At which biaxial strain in the (100) plane does the minimum direct gap of KNbO3 (Amm2) come to 2.90 eV, within 0.04 eV? We determine this with revPBE in GPAW. The calculations start from crystal structures relaxed with PBEsol. The available settings are -1, 0, +1 and +2 %, and no others.

The first run, at 0 %, gives 2.82 eV. To find the direction from a value that is too low, we add a run at −1 %, which yields 2.62 eV. This moves away from the target, so the next run lies on the other side, at +1 %. It gives 3.02 eV. Since 0 % and +1 % are adjacent settings whose results lie on either side of 2.90 eV, and neither lies within the tolerance, the search stops here. It reports 0 % as the closest, with 2.82 eV, and estimates from a straight line that the target corresponds to about +0.4 %.